We look for the biaxial strain in the (0001) plane at which the minimum direct gap of Ge3N4 (P31c) reaches 2.192 eV, within 0.020 eV, using PBE in VASP 6.6.1. The available settings are -2.4, -1.6, -0.8 and 0 %, and runs are limited to these.

At 0 %, the first result is 2.024 eV.
Since the opening run used a limiting setting and its value was too low, only one side is left to try. Running −0.8 % next gives 2.200 eV.
Since this falls within the tolerance, no further run is needed.
Between the runs, an interpolation puts exactly 2.192 eV at about −0.764 %.